At which strain along [1-100] under uniaxial stress does the uniaxial stress of HfNb2Mo3N6 (P3m1) come to 11.027 GPa, within 1.000 GPa? This is answered by r2SCAN calculations carried out in VASP 6.6.1. Runs are restricted to -3, -1.5, +1.5 and +3 %, and no other settings can be used.

At +1.5 %, a value of 5.547 GPa is obtained. It is known that more stretching needs more tensile stress. With the current value too low, +3 % was therefore chosen next, and 11.146 GPa was obtained. This result lies within the tolerance of the target value, so no further runs were made.